### A target mean nearest-neighbour distance for LiZnP (half-Heusler) and the strain along [111] under uniaxial stress that yields it

The task is to find the strain along [111] under uniaxial stress at which LiZnP (half-Heusler) has a mean nearest-neighbour distance of 2.4499 Å. A deviation of 0.0020 Å is allowed. Each run uses r2SCAN+rVV10 in VASP 6.6.1. Only a fixed set of settings is available. These are -2.25, -1.5, -0.75 and 0 %.

A first run at 0 % gives 2.4634 Å.

The result so far is too high. We know that stretching a crystal usually moves its atoms apart. So the next run uses -0.75 %. It gives 2.4502 Å. This result matches 2.4499 Å within the tolerance. So the search is complete.